I want the strain along [110] under uniaxial stress at which ZnHgSnS4 (I-4) has a band gap of 1.01 eV, to within 0.01 eV. To find it, I run PBEsol calculations in VASP 6.6.1. Runs are only possible at -4.5, -3, -1.5 and 0 %.

At 0 % I obtain 1.23 eV.

Starting from the extreme setting gave a value that is too high, so I move inward to -3 %. The result is 1.10 eV.

From the last two points, a straight line gives roughly -5.1 %. The closest setting I can use is -4.5 %, and it gives 1.02 eV.

The result lies within the tolerance, and I end the search.